**Finding the biaxial strain in the (001) plane at which EuBi3 (P4/mmm) reaches a chosen density**

The task is to find the biaxial strain in the (001) plane at which EuBi3 (P4/mmm) has a density of 10.330 g/cm³, allowing a deviation of 0.007 g/cm³. To do so, we perform calculations with r2SCAN in the unnamed plane-wave code. It should be kept in mind that runs are possible at -1.5, -0.75, 0, +0.75 and +1.5 % and at no other settings.

To begin with, we try 0 %, and the result is 10.357 g/cm³. The current value is too high. From physics we expect the following: stretching a crystal usually lowers its density. Following this, we continue with +1.5 % and obtain 10.310 g/cm³. The last two runs define a straight line, which crosses the target at approximately +0.86 %. At the nearest available setting, +0.75 %, we obtain 10.328 g/cm³. This lies within the tolerance, and we stop the search at this point.